To find the biaxial strain in the (0001) plane giving Zn4SeS3 (P3m1) a density of 4.50 g/cm³ (tolerance 0.01 g/cm³), a series of PET-OMAD-S calculations was run in UPET 0.3.1. Calculations are available only at the following settings: 0, +0.5, +1 and +1.5 %.

A first calculation at 0 % yields 4.54 g/cm³. Stretching a crystal usually lowers its density, and the value so far is too high. The next run accordingly uses +1 % and yields 4.47 g/cm³. The linear estimate is +0.57 %. The next run is therefore at +0.5 %, and it gives 4.50 g/cm³. This is within the tolerance, and the search ends.